Finding a target formation energy among crystals of space group I4/mmm

Goal: among 12 crystals of space group I4/mmm, one with a formation energy of -0.42 eV/atom, within 0.07 eV/atom. I run PBEsol in ABINIT 10.8.3 on the candidates one after the other. Candidates with their mean atomic mass, known in advance:

| candidate | mean atomic mass (u) |
|---|---|
| Ti2Cd | 69.38 |
| Nb2O5 | 37.97 |
| Hf2Ti3N5 | 57.06 |
| GaSe | 74.35 |
| AlSe | 52.98 |
| ZrH2 | 31.08 |
| Sc2InN3 | 41.13 |
| Ti2RuMo2 | 77.74 |
| Ge5Te3S2 | 81.01 |
| YPd2Si2 | 71.58 |
| Ta2Al3 | 88.57 |
| Sn5Te3S2 | 104.05 |

For crystals of space group I4/mmm, earlier results suggest that when the mean atomic mass is higher, the formation energy is mostly higher as well. That guides my next pick.

The first candidate is Nb2O5, and its formation energy comes out as -2.57 eV/atom. Too low. I moved to Sn5Te3S2, whose mean atomic mass is higher (104.05 u), and got -0.31 eV/atom. That is too high, so next is a crystal with a lower mean atomic mass: Ta2Al3, at 88.57 u. It gives -0.13 eV/atom. With Ta2Al3 the result got further from the target, so the mean atomic mass alone does not decide it. To bring the value down I chose Ge5Te3S2, whose mean atomic mass of 81.01 u is lower. Its result is -0.10 eV/atom. The result for Ge5Te3S2 moved away from the target, against the rule of thumb, so the mean atomic mass is not all that counts. To bring the value down I chose GaSe, whose mean atomic mass of 74.35 u is lower. Its result is -0.40 eV/atom. Close enough to -0.42 eV/atom. This is the one.